For TiTaV2C4 (P2/c), the biaxial strain in the (100) plane is varied until the strain normal to the plane comes to -0.6 %, within 0.1 %. The calculations use PET-OMAD-S in UPET. Calculations are limited to -1.5, -0.75, +0.75 and +1.5 %.

At -1.5 %, the result is 1.2 %. A crystal that is stretched in a plane usually gets thinner across it. With the value too high, +0.75 % is the next setting, and it yields -0.6 %. This is within the tolerance, and the search ends after two runs.